Finding the biaxial strain in the (001) plane for a set in-plane stress in SrHfAl2O6 (Imm2)

The search varies the biaxial strain in the (001) plane until the in-plane stress of SrHfAl2O6 (Imm2) matches 2.4 GPa within 0.5 GPa, using PBE in VASP 6.6.1. Runs are possible at -1.6, -0.8, +0.8 and +1.6 % only.

A first run at −1.6 % returns −5.2 GPa.

The value so far is too low. Since more stretching needs more tensile stress, the search moves to +0.8 %, which gives 2.3 GPa.

This meets the target of 2.4 GPa within the tolerance, so no further run follows.